## Pressure needed for a chosen Fermi velocity in TiRu (CsCl type)

At which pressure does the Fermi velocity of TiRu (CsCl type) reach 7.048 ×10⁵ m/s, within 0.010 ×10⁵ m/s? We answer this with r2SCAN calculations in VASP. We can only run the calculations at 0, 2, 4 and 6 GPa.

At 0 GPa, the first run gives 6.961 ×10⁵ m/s. The first run used an end setting and gave a value that was too low. Only settings on one side remain. The next is 2 GPa, which gives 7.042 ×10⁵ m/s. The result meets the tolerance. We stop here.